### Finding the biaxial strain in its plane that gives GeTeSe (single layer) a chosen mean nearest-neighbour distance

Using vdW-DF-cx in SIESTA, we look for the biaxial strain in its plane that gives GeTeSe (single layer) a mean nearest-neighbour distance of 2.709 Å, within 0.001 Å. We are restricted to the settings -1, -0.5, 0, +0.5 and +1 %, since these are the only ones for which calculations can be run.

The search starts at 0 %, where the calculation gives 2.699 Å. It helps here to recall that stretching a crystal usually moves its atoms apart. The value obtained so far is too low, so the next run uses +0.5 %, on the side this indicates, and yields 2.704 Å. A straight line through the last two points meets the target at about +1.00 %. The nearest available setting, +1 %, yields 2.710 Å. The target of 2.709 Å is thus met within the tolerance, and the search ends.